This search determines which of 12 crystals that contain carbon reaches a Young's modulus of 254.21 GPa within 10.00 GPa. The Young's modulus is obtained with PET-OMat-S in UPET 0.3.1, for one candidate per run.

The candidates and their volume per atom, as obtained in earlier calculations:

| candidate | volume per atom (Å³) |
|---|---|
| VInC2 (P6_3mc) | 14.062 |
| Ta2Si3C5 (R3m) | 11.984 |
| Hf8Al4CN3 (P-3m1) | 16.055 |
| Nb4AlGaC2 (P-3m1) | 14.801 |
| Hf2TaNbCN3 (P4mm) | 11.478 |
| Ti3NbC4 (P-43m) | 13.564 |
| Ti2Si3C5 (R3m) | 11.593 |
| Si4Ge3SnC2 (Cm) | 17.337 |
| Hf2VC3 (P2_1/m) | 11.346 |
| Hf2VC3 (Immm) | 11.404 |
| TaNb4C5 (C2/m) | 11.392 |
| Zr2NbC (P6_3/mmc) | 17.388 |

For crystals that contain carbon, earlier results indicate that volume per atom and Young's modulus mostly move in opposite directions: a larger volume per atom goes with a lower Young's modulus. This relation is used to select candidates.

The first candidate is Si4Ge3SnC2. Its Young's modulus is 140.76 GPa.

Below target. Selecting a smaller volume per atom: Nb4AlGaC2, volume per atom 14.801 Å³, result 244.47 GPa.

This crystal meets the criterion, which concludes the search.